We want the share of Ge replaced by Si at which ZrGe2 (Cmcm) has a lattice parameter a of 3.7034 Å. A deviation of up to 0.0060 Å is acceptable. The calculations use PBEsol in GPAW 26.7.0. Only the settings 0, 25, 62.5, 75 and 100 % are open to us.

We begin at 0 %. The result is 3.7992 Å. The first run used an extreme setting. Its value is too high. Only settings on one side remain. The next run uses 62.5 %. It gives 3.7214 Å. Fitting a straight line to the last two runs gives about 77 %. So the next run is at 75 %. It gives 3.7076 Å. With 3.7076 Å at 75 %, the target of 3.7034 Å is met. The search ends after three runs.

Below, each run appears once, in the order in which it was made.

```
share replaced (%)   a (Å)
0                   3.7992
62.5                3.7214
75                  3.7076
```